## Screening sheets that contain iron for a target work function

Among 11 sheets that contain iron, the aim is to find a crystal with a work function of 4.7 eV, within 0.1 eV. Each candidate is calculated in turn, using PBE in SIESTA 5.4.2. As a starting point, the workflow draws on earlier calculations of the mean nearest-neighbour distance, listed here for every candidate.

```
candidate	mean nearest-neighbour distance (Å)
FeNiO4	1.88
FePS3	2.16
FeRhO4	1.91
MnFeF4	2.12
FeBrCl	2.53
FeI2	2.83
FeBr2	2.63
NbFeS4	2.35
MnFeBr4	2.67
FeClO	2.12
FeCuCl4	2.43
```

In earlier results for sheets that contain iron, crystals whose mean nearest-neighbour distance is larger mostly have a work function that is smaller, which serves as a guide for the selection. The search starts with FeCuCl4, and the calculation gives 6.3 eV. This is too high, so the next candidate should have a larger mean nearest-neighbour distance. The choice is FeI2, whose mean nearest-neighbour distance is 2.83 Å, and it gives 4.7 eV. This crystal satisfies the target within the tolerance, which ends the search after two runs.